For CoSi2 (fluorite), find the biaxial strain in the (111) plane that gives a density of 4.972 g/cm³, within 0.006 g/cm³. Method PBE, program GPAW. Runs are possible only at -2.25, -1.5, -0.75 and 0 %.

The first setting, −2.25 %, gives 5.059 g/cm³. The result so far is too high, and stretching a crystal usually lowers its density. −0.75 % is therefore next and gives 4.976 g/cm³. The target of 4.972 g/cm³ is met within tolerance, so the search stops here.